# Choice of the biaxial strain in the (0001) plane for a given basal-plane lattice thermal conductivity at 300 K of MgMoN2 (P6_3/mmc)

Calculations with PET-MAD-S 1.6 in UPET 0.3.1 are used to find at which biaxial strain in the (0001) plane the basal-plane lattice thermal conductivity at 300 K of MgMoN2 (P6_3/mmc) comes to 53 W/(m K), within 2 W/(m K). The choice of setting is limited to -2, -1, 0, +1 and +2 %.

First run: -2 %, giving 77 W/(m K). The first run was at an end of the available range, and the result came out too high. This leaves settings on one side only. The next choice is -1 %, which gives 69 W/(m K).

A linear estimate from the last two runs puts the target near +1.0 %. We run at +1 %, the closest setting, and get 54 W/(m K). The result meets the target of 53 W/(m K) within the tolerance. The search ends after three runs.